Searching over share of Sb replaced by As for a target bulk modulus in GaSb (zinc blende)

For GaSb (zinc blende), we look for the share of Sb replaced by As that gives a bulk modulus of 45.35 GPa (within 0.60 GPa). Calculations with PET-OMat-S in UPET 0.3.1 will tell us. We can only run the calculation at a fixed set of settings. These are 0, 25, 50, 75 and 100 %.

The first run is at 50 %. It gives 51.46 GPa. We are too high, and one point says nothing about the slope. Next we run at 25 %, and get 47.19 GPa. We moved toward the target but stopped short. The next run is at 0 %, further on. The result is 45.65 GPa. This is close enough to the target of 45.35 GPa. We stop here.